The task is to find which of 8 films with (100) faces has a band gap of 0.528 eV, within 0.100 eV. For this, the band gap of one candidate after another is calculated with PBEsol, using VASP.

From earlier calculations, the mean nearest-neighbour distance is already available for every candidate. These values are shown below.

```
candidate        crystal structure    film  mean nearest-neighbour distance (Å)
TiMoSi3Ge(100)                  C2   8.3 Å                               2.5162
Ca2ZnN2(100)                I4/mmm   7.1 Å                               1.9816
Si2CN4(100)                   Aea2   5.5 Å                               1.4646
MgZn3CdSe5(100)               Imm2   4.1 Å                               2.4064
BaSrHfTiO6(100)                I-4  11.4 Å                               2.0556
ZrHfSe4(100)                 I-4m2   7.9 Å                               2.5441
Fe2Ni5(100)                   C2/m  10.0 Å                               2.4068
Sb2PClO(100)                P4/nmm   7.8 Å                               2.3949
```

From earlier results it is known that, for films with (100) faces, the band gap is mostly smaller when the mean nearest-neighbour distance is larger. This rule, which is limited to films with (100) faces, is followed here.

The search is started with TiMoSi3Ge(100). Its band gap comes out as 0.000 eV.

A smaller mean nearest-neighbour distance should bring the value up, so Sb2PClO(100) is chosen, with 2.3949 Å. Its result is 0.499 eV.

So the answer is Sb2PClO(100): its result of 0.499 eV meets the target.